## The gap between filled and empty levels of germanium-doped crystals that contain silicon: looking for a match

Calculations with PBEsol in VASP 6.6.1 are used to identify which of 11 germanium-doped crystals that contain silicon reaches a gap between filled and empty levels of 0.856 eV, within 0.200 eV. The candidates are treated one at a time.

Each candidate's distance to the site's neighbours is known from earlier work of this kind and is shown in the following table.

```
candidate    crystal structure                      defect  mean distance to neighbours (Å)
Si3SnO8                   Cmmm  Ge-doped, cell of 24 atoms                             1.89
Si2CN4                    Aea2  Ge-doped, cell of 28 atoms                             1.66
Os2Si3                    Pbcn  Ge-doped, cell of 40 atoms                             2.66
SiN2                      Pa-3  Ge-doped, cell of 24 atoms                             1.97
Si2N2O                  Cmc2_1  Ge-doped, cell of 30 atoms                             1.80
SiO2                  P4_12_12  Ge-doped, cell of 24 atoms                             1.74
SrSi2                   P4_132  Ge-doped, cell of 24 atoms                             2.45
HfSiSn2O8                 Cmm2  Ge-doped, cell of 48 atoms                             1.95
SnSiO4                 P-42_1m  Ge-doped, cell of 24 atoms                             1.92
ZnHgSiSe4                  I-4  Ge-doped, cell of 35 atoms                             2.39
ZnCuAgSiTe4                I-4  Ge-doped, cell of 32 atoms                             2.64
```

Previous results for germanium-doped crystals that contain silicon reveal that the distance to the site's neighbours and the gap between filled and empty levels tend to move in opposite directions, those with a larger distance to the site's neighbours mostly having a smaller gap between filled and empty levels. This helps to narrow the search. The first calculation, for Ge-doped SnSiO4, yields 2.164 eV. The last result lies above the target, which points to a crystal with a larger distance to the site's neighbours. Ge-doped ZnHgSiSe4, at 2.39 Å, produces 0.933 eV. With this value close to 0.856 eV, the search has found its crystal after two runs.